Which of the crystals of space group I-4 has the wanted minimum direct gap

Which of 9 crystals of space group I-4 has a minimum direct gap of 2.650 eV, within 0.100 eV? We calculate the minimum direct gap with PBE in VASP 6.6.1, one candidate at a time.

We start from the mean atomic mass of each candidate, which the table gives:

```
candidate   mean atomic mass (u)
InAgW2O8                    59.9
Li2ZnSnSe4                  64.2
AlAsO4                      27.7
VAlSn2O8                    36.9
LiCdPO4                     30.6
GaPO4                       27.4
BaSrZrHfO6                  59.1
SiCO4                       17.3
KLaZrHfO6                   54.4
```

The choice follows a trend from earlier results for crystals of space group I-4: those with a higher mean atomic mass mostly have a smaller minimum direct gap.

A first calculation for VAlSn2O8 yields 1.469 eV. A lower mean atomic mass should raise the value, so we try GaPO4 (27.4 u) and find 4.857 eV. Joining the last two results by a straight line, we expect the target at a mean atomic mass of about 33.6 u. LiCdPO4, at 30.6 u, lies nearest and gives 3.738 eV. The results collected so far and the rule behind the search point to a mean atomic mass between 30.6 u and 36.9 u. The untried candidates do not reach into this window, so the search closes without a find. Of the crystals computed, LiCdPO4 comes closest, with 3.738 eV.